At what pressure does the lattice thermal conductivity at 300 K of GaN (wurtzite) reach 243.87 W/(m K), within 3.00 W/(m K)? We answer this with PET-OMat-S calculations in UPET. Runs are limited to 0, 2.5, 5 and 7.5 GPa, and no intermediate settings are available.

At 0 GPa, the starting point, the result is 184.32 W/(m K). A value that is too low at the outermost setting leaves only one direction for the search. The next run therefore used 2.5 GPa, and the value obtained was 204.85 W/(m K). From the last two runs, a linear estimate puts the target at roughly 7.3 GPa. The run at 7.5 GPa, the nearest available setting, gives 243.68 W/(m K). With this, the target of 243.87 W/(m K) is met within the tolerance, and the search stops here.

For reference, every run discussed so far is summarised below, in the order in which it was made.

| pressure (GPa) | lattice thermal conductivity at 300 K (W/(m K)) |
|---|---|
| 0 | 184.32 |
| 2.5 | 204.85 |
| 7.5 | 243.68 |